The search concerned Ba2SrHf4PbO12 (I4/mmm): at which strain along [100] under uniaxial stress would its mean nearest-neighbour distance be 2.2405 Å, within 0.0010 Å? It was carried out with PBE in Quantum ESPRESSO 7.5. No settings other than -2.4, -1.6, -0.8 and 0 % could be used for the runs.

At 0 %, the first calculation yielded 2.2519 Å.
The value obtained so far was too high. Since stretching a crystal usually moves its atoms apart, the next run used −1.6 %, which gave 2.2426 Å.
The value had moved the right way but not far enough. The next run was made further along, at −2.4 %, and gave 2.2370 Å.
The results for −2.4 % and −1.6 %, two neighbouring settings, bracketed the target of 2.2405 Å without either lying within the tolerance, so no setting was found. The closest result, 2.2426 Å, came from −1.6 %. A linear estimate put the crossing at about −1.90 %.